To find out at which pressure the lattice parameter a of NbBiC2 (P6_3mc) equals 3.4483 Å to within 0.0009 Å, a series of PET-OMAD-S+D3(BJ) calculations was run in UPET 0.3.1. Only the settings 0, 0.5, 1 and 2 GPa were available for the runs.

The first run, at 0 GPa, gives 3.4524 Å. It is known that pressure usually shortens the lattice parameters. As the current value was too high, this pointed towards 1 GPa, and that run returned 3.4437 Å.

The last two runs give a straight line that meets the target at roughly 0.47 GPa, and the run at the closest available setting, 0.5 GPa, gives 3.4481 Å. That is within the tolerance, so this run concluded the search.